At which thickness of a film with (110) faces does the band gap of AlP (zinc blende) come to 1.433 eV, within 0.050 eV? We answer this with PBE calculations in the unnamed code. The settings we can compute are limited to 3.9, 7.7, 11.6 and 15.5 Å.

We start at 15.5 Å, which gives 1.262 eV. A first run at the outermost setting gave a value that was too low. The only way to go from there is toward the other end, so we tried 7.7 Å next and got 1.434 eV. This is close enough to the target of 1.433 eV, and the search ends after two runs.